### Locating a specified band gap among crystals that contain tin

For 11 crystals that contain tin, the band gap is calculated with PBE in GPAW 26.7.0, candidate by candidate, until one reaches 2.270 eV within 0.090 eV. Before these calculations, all structures had been relaxed with PBEsol. Each candidate's mean atomic mass is available in advance and appears in the table below.

| candidate | structure | mean atomic mass (u) |
|---|---|---|
| Ag2AuSn | Ama2 | 132.85 |
| Ni2CuSn | Ama2 | 74.91 |
| MgSnO3 | cubic perovskite | 38.20 |
| Ti2SnPb3O9 | P4/mmm | 65.34 |
| AgAu2Sn3 | P-3m1 | 142.99 |
| HfGe4SnO8 | P2/m | 51.12 |
| SiSnS4 | I-4 | 45.84 |
| SnSiO4 | P321 | 35.13 |
| Sr2HfSnS6 | P-3m1 | 66.48 |
| SrTi2SnO6 | Fm-3m | 39.81 |
| Mn3Fe3Sn2 | P4mm | 71.22 |

Among crystals that contain tin, a higher mean atomic mass mostly goes with a smaller band gap, according to earlier results. This guides the choice of candidates.

1. For Ni2CuSn, the first candidate, the result is 0.000 eV.
2. With the value too low, SnSiO4 follows, with a lower mean atomic mass of 35.13 u. It yields 2.333 eV.

With this value inside the tolerance, the crystal is the one sought, and the workflow finishes after two runs.